For ReWS4 (P-6m2), we look for the pressure that gives a volume per atom of 16.61 Å³ (within 0.06 Å³). Calculations with rev-vdW-DF2 in VASP 6.6.1 will tell us. Our choice is limited to 0, 1, 2, 3 and 4 GPa. Any other setting is outside what we can compute.

Our starting point is 0 GPa. There the value is 17.83 Å³. Physics tells us that pressure lowers the volume per atom. The value is too high, so we step to 2 GPa. The result is 17.09 Å³.

Fit a straight line to the last two points. The target falls at roughly 3.3 GPa. So we run at 3 GPa, the nearest setting. We get 16.83 Å³. A linear estimate from the last two runs puts the target near 3.8 GPa. We take the closest setting we have, 4 GPa. The result is 16.61 Å³. The result lies within the tolerance. The search is over after four runs.